Selecting one of the crystals that contain arsenic by its shear modulus

The question is which of 10 crystals that contain arsenic has a shear modulus of 29.19 GPa, within 1.00 GPa. I calculate the shear modulus with PET-OMat-S in UPET 0.3.1, one candidate at a time. I collected the volume per atom of the candidates from earlier calculations in the following table.

\begin{tabular}{lrr}
\hline
candidate & structure & volume per atom (Å³) \\
\hline
In6SbAs4P & Cm & 30.18 \\
AlB2Sb2As & P3m1 & 20.20 \\
Na4NiPdAs4 & C2/m & 22.25 \\
In4SbAs3 & P3m1 & 31.39 \\
Li2Mg2BiAs & Pmm2 & 20.45 \\
In5As2P3 & R3m & 27.70 \\
Cd2Ge2Bi2AsP & C2 & 30.03 \\
In8Sb3As5 & Pmm2 & 32.18 \\
Ca2Hg2SbAs & P4mm & 31.51 \\
LiBeAs & P4/nmm & 14.48 \\
\hline
\end{tabular}

Earlier results for crystals that contain arsenic show that those with a larger volume per atom mostly have a lower shear modulus. This relation guides the choice among the candidates.

The first candidate is In6SbAs4P, with a shear modulus of 24.91 GPa.

The value lies below the target, which points to a smaller volume per atom. The next candidate is In5As2P3, with 27.70 Å³, and it yields 29.02 GPa.

This is the crystal I was looking for, so the search ends here.